## Targeting a specified volume per atom in Zn6SeS5 (P3m1) through control of biaxial strain in the (0001) plane

At what biaxial strain in the (0001) plane does Zn6SeS5 (P3m1) attain a volume per atom of 20.642 Å³, to within 0.030 Å³? Calculations with Stillinger-Weber in LAMMPS are used to answer this. Within this study, a crystal can be evaluated at -1.5, -0.75, 0, +0.75 and +1.5 % only.

Starting at -0.75 %, one obtains 20.172 Å³. So far the value is too low. It is known that stretching a crystal usually gives it more volume. The search therefore moves to +0.75 %, and the result is 20.476 Å³. The last two results, joined by a straight line, point to about +1.57 %. Calculation at the nearest available setting, +1.5 %, returns 20.631 Å³. With this result inside the tolerance, the search is complete after three runs.